**Al3Ga5Se8 (P3m1): adjusting biaxial strain in the (0001) plane to reach a prescribed volume per atom**

The question addressed is which biaxial strain in the (0001) plane brings the volume per atom of Al3Ga5Se8 (P3m1) to 24.90 Å³, within 0.05 Å³. Answers are obtained from PBE+D3(BJ) calculations carried out in GPAW. Within this study, a crystal can be evaluated at 0, +1, +2 and +3 % only.

The initial setting is 0 %. This gives 24.53 Å³. The result up to this point is too low. Given that stretching a crystal usually gives it more volume, the setting +2 % is examined next. It gives 25.23 Å³. A linear estimate from the last two runs places the target near +1.1 %. The closest setting available is +1 %, which yields 24.88 Å³. With 24.88 Å³ at +1 %, the target of 24.90 Å³ is met. The search required three runs.

The complete set of runs, arranged in the order in which they were made, is given in the table below.

```
strain (%),volume per atom (Å³)
0,24.53
2,25.23
1,24.88
```